Finding the share of Ag replaced by Cu that gives Ag4SO (P-43m) a target mean nearest-neighbour distance

The task is to find the share of Ag replaced by Cu at which Ag4SO (P-43m) has a mean nearest-neighbour distance of 2.025 Å, within 0.010 Å. Calculations with PBE+U in VASP provide the answer. For this task, you pick your runs from 0, 25, 50 and 100 % and from nothing else.

A first calculation at 50 % gives 1.985 Å. Too low, and with only one point you cannot tell the direction. The next run, at 0 %, gives 2.134 Å. The last two runs, joined by a straight line, suggest about 37 %. The closest available choice is 25 %, and it yields 2.020 Å. With this result the search is complete.

All runs from the steps above appear in the next table, in the order in which they were made.

```
share replaced (%)  mean nearest-neighbour distance (Å)
50                                                1.985
0                                                 2.134
25                                                2.020
```